Which of 15 crystals that contain sulfur has a volume per atom of 17.9 Å³, within 0.4 Å³? We calculate the volume per atom one candidate at a time with LDA in VASP 6.6.1.

Each candidate comes with a known mean atomic mass, listed below.

```json
[
  {"candidate": "Zn3TeS2", "structure": "P3m1", "mean atomic mass (u)": 64.64},
  {"candidate": "Hf2TeSeS2", "structure": "P3m1", "mean atomic mass (u)": 104.61},
  {"candidate": "BaCuSF", "structure": "P4/nmm", "mean atomic mass (u)": 62.98},
  {"candidate": "ZnHgSeS", "structure": "R3m", "mean atomic mass (u)": 94.25},
  {"candidate": "NaBiSeS", "structure": "I4_1md", "mean atomic mass (u)": 85.75},
  {"candidate": "ZnAlBS4", "structure": "I-4", "mean atomic mass (u)": 33.06},
  {"candidate": "Hg6TeSe3S2", "structure": "P3m1", "mean atomic mass (u)": 136.01},
  {"candidate": "NbReWSnS8", "structure": "Pmm2", "mean atomic mass (u)": 69.85},
  {"candidate": "Al2CdS4", "structure": "spinel", "mean atomic mass (u)": 42.09},
  {"candidate": "InCuS", "structure": "Cmme", "mean atomic mass (u)": 70.14},
  {"candidate": "Zn3CS", "structure": "Pmmm", "mean atomic mass (u)": 48.04},
  {"candidate": "Tl2SnBiAsS6", "structure": "P3", "mean atomic mass (u)": 91.25},
  {"candidate": "Tm4MgHgS8", "structure": "F-43m", "mean atomic mass (u)": 82.65},
  {"candidate": "BaS2", "structure": "C2/c", "mean atomic mass (u)": 67.15},
  {"candidate": "PdPtS2", "structure": "R3m", "mean atomic mass (u)": 91.41}
]
```

Earlier results for crystals that contain sulfur show that those with a higher mean atomic mass mostly have a larger volume per atom. We use this to guide the choice.

The search begins with Zn3CS and obtains 14.4 Å³.

The result falls short of the target. Next comes InCuS, whose mean atomic mass is higher at 70.14 u, and it yields 24.9 Å³.

A linear estimate from the last two results suggests a mean atomic mass of roughly 55.41 u. The closest remaining candidate is BaCuSF (62.98 u), which yields 17.6 Å³.

The result satisfies the target 17.9 Å³, so the search ends here. It takes three runs.